Which biaxial strain in the (001) plane brings the minimum direct gap of GaInP2 (P-4m2) to 2.08 eV, within 0.01 eV? Calculations with mBJ, done in VASP, settle this. Before these calculations, the structures had been relaxed with PBEsol. Only the settings -2.4, -1.2, 0, +1.2 and +2.4 % can be computed.

At 0 %, the first run gives 2.00 eV. The value so far is too low. A second run follows at +2.4 %, to see which way to go. Result: 1.82 eV. From the last two runs, a straight line puts the target at about −1.1 %. At −1.2 %, the closest setting, the run gives 2.05 eV. The direction was right. The next run is at −2.4 %, further along. Result: 2.08 eV. This is close enough. The search stops.